**Tuning the mean nearest-neighbour distance of Hf3SeS5 (single layer) by share of Hf replaced by Zr**

Calculations with PET-MAD-S 1.6 in UPET were used to determine at which share of Hf replaced by Zr the mean nearest-neighbour distance of Hf3SeS5 (single layer) came to 2.5862 Å, within 0.0010 Å. The calculations were restricted to the settings 0, 33.3, 66.7 and 100 %, and no other values were accessible.

The first run, at 66.7 %, gave 2.5662 Å.

Too low a value had been obtained, and with only one run the direction was unclear. At 33.3 %, the second run gave 2.5621 Å.

The last step had gone the wrong way, so the next run was made on the other side, at 100 %. It gave 2.5856 Å.

That value was close enough to 2.5862 Å, and no further runs were made. In total the search took three runs.

The table below collects every run from this section, in the order in which they were performed.

```
share replaced (%)  mean nearest-neighbour distance (Å)
66.7                                             2.5662
33.3                                             2.5621
100                                              2.5856
```